To find an ionisation energy of 5.3 eV, within 0.1 eV, among 10 films that contain phosphorus, I ran r2SCAN+D3(BJ)-ATM calculations in the unnamed plane-wave code for one candidate after another. From earlier calculations, the mean nearest-neighbour distance is already available for all candidates:

| candidate | crystal structure | film | mean nearest-neighbour distance (Å) |
|---|---|---|---|
| AlGa3As2P2(010) | Cm | 7.9 Å | 2.355 |
| SrCaZn4P4(010) | C2/m | 6.0 Å | 2.482 |
| BP(11-20) | R-3m | 6.4 Å | 1.800 |
| InP(11-20) | wurtzite | 8.4 Å | 2.514 |
| Ga2SbP(11-20) | R3m | 4.1 Å | 2.371 |
| RuPSe(010) | P2_1/c | 5.9 Å | 2.306 |
| AlGaInP3(11-20) | P3m1 | 9.9 Å | 2.367 |
| La5As4P(010) | Immm | 12.2 Å | 3.016 |
| BaNaP(10-10) | P-62m | 20.4 Å | 3.060 |
| CsCd4P3(11-20) | R-3m | 10.9 Å | 2.699 |

Among films that contain phosphorus, a larger mean nearest-neighbour distance has generally gone together with a lower ionisation energy in earlier results. The selection here is guided accordingly.

The calculation for RuPSe(010), the first candidate, gives 5.1 eV.

Too low, so BP(11-20) was next, as its mean nearest-neighbour distance of 1.800 Å is smaller. The result was 5.4 eV.

The result agrees with 5.3 eV, which identifies this crystal as the one sought.